The biaxial strain in the (0001) plane required for GeBi3SbTe7 (P3m1) to have a minimum direct gap of 0.385 eV, within a tolerance of 0.009 eV, is found through a series of rev-vdW-DF2 calculations in VASP. Runs can be carried out at -1.2, 0, +1.2 and +2.4 %, and at no other setting.

The search begins at 0 %, where the result is 0.320 eV. The result lies below the target. Since one run alone does not indicate the direction, a second run follows at −1.2 %, giving 0.384 eV. This satisfies the tolerance, which concludes the search.